# The thickness of a film with (110) faces needed for a chosen surface energy in Mg4ZnO5 (I4/m)

For Mg4ZnO5 (I4/m), which thickness of a film with (110) faces brings the surface energy to 1.594 J/m², within 0.008 J/m²? We calculate it with SevenNet-l3i5, using SevenNet. Only 4.7, 9.4, 14.2 and 18.9 Å are possible settings for a run here.

We start at 9.4 Å and get 1.465 J/m².

That is too low. One run does not tell us which way to go, so we try 4.7 Å next and get 1.598 J/m².

That is inside the tolerance. No further runs are needed.